To find the share of K replaced by Rb that gives KNbO3 (R3m) a band gap of 2.20 eV (within 0.01 eV), we ran a series of PBEsol calculations in VASP 6.6.1. Keep in mind that the calculations are available at 0, 33.3, 66.7 and 100 % and at no other settings.

Starting at 66.7 %, we obtain 2.29 eV.

Too high. One run is not enough to know which way to go, so the next run is at 100 %. It gives 2.39 eV.

From a linear estimate through the last two points, the target should be reached at roughly 37 %. Running at the nearest setting, 33.3 %, gives 2.20 eV.

That meets the target within the tolerance, which ends the search after three runs.